Which of 12 crystals of space group Pm-3n has an elastic constant C12 of 56 GPa, within 4 GPa? The elastic constant C12 is calculated with SevenNet-0 in SevenNet 0.13.0 for one candidate at a time. The table below lists the mean nearest-neighbour distance of every candidate, taken from earlier calculations.

```
candidate,mean nearest-neighbour distance (Å)
Nb3Bi,2.779
Ta3Au,2.702
Nb3Sb,2.735
Nb3Hg,2.734
V3Ni,2.409
Zr3Tl,2.929
Nb3Co,2.614
ReMo3,2.585
Ta3Sb,2.729
MgZr3,2.915
Nb3Ni,2.628
ZnPd3O4,2.094
```

Within crystals of space group Pm-3n, earlier results link a larger mean nearest-neighbour distance to a smaller value of elastic constant C12 in most cases. The candidates are chosen accordingly.

The first candidate is Nb3Bi, with an elastic constant C12 of 85 GPa.

To bring the value down, the next candidate is MgZr3, with a larger mean nearest-neighbour distance of 2.915 Å. Its result is 55 GPa.

This crystal matches the target 56 GPa, so the search stops here after two runs.